The aim is to find, among 14 point defects in crystals that contain zinc, one with a maximum gap near the Fermi level of 1.38 eV, within 0.09 eV. Candidates are calculated one after another with r2SCAN+D3(BJ)-ATM in the unnamed code.

The distance to the site's neighbours of each candidate is known from earlier calculations:

| candidate | crystal structure | defect | mean distance to neighbours (Å) |
|---|---|---|---|
| Zn2Si2As3P | C2 | In-doped, cell of 48 atoms | 2.55 |
| MgZnO2 | Pmc2_1 | Y-doped, cell of 32 atoms | 2.15 |
| ZnWO4 | P2/c | Hf-doped, cell of 24 atoms | 2.09 |
| Cu2ZnSnS4 | I-4 | Ag-doped, cell of 32 atoms | 2.45 |
| Zn2CdHgTe2Se2 | Pm | 25% Sb | 2.93 |
| ZnCu2SiSe4 | Pmn2_1 | Cd-doped, cell of 32 atoms | 2.63 |
| ZnCdSe2 | P3m1 | S-doped, cell of 36 atoms | 2.44 |
| ZnCdHgS3 | Cm | As-doped, cell of 36 atoms | 2.55 |
| ZnO | R3m | 6.25% N | 1.93 |
| ZnTe | zinc blende | Zr-doped, cell of 32 atoms | 2.83 |
| MgZn2O3 | Pmm2 | 6.25% Ag | 2.20 |
| ZnCdTe2 | R3m | Ga-doped, cell of 28 atoms | 2.71 |
| Zn2PN3 | Cmc2_1 | Sn-doped, cell of 36 atoms | 2.01 |
| ZnCu2SiS4 | Pmn2_1 | As-doped, cell of 32 atoms | 2.33 |

Previous results for point defects in crystals that contain zinc suggest a link: a larger distance to the site's neighbours mostly comes with a smaller maximum gap near the Fermi level. The choice of candidates follows this.

1. First comes Y-doped MgZnO2, with a maximum gap near the Fermi level of 2.62 eV.
2. That is too high, so the next candidate has a larger distance to the site's neighbours: In-doped Zn2Si2As3P, with 2.55 Å. It gives 1.40 eV.

That matches the target of 1.38 eV, so this is the crystal sought. The search stops here.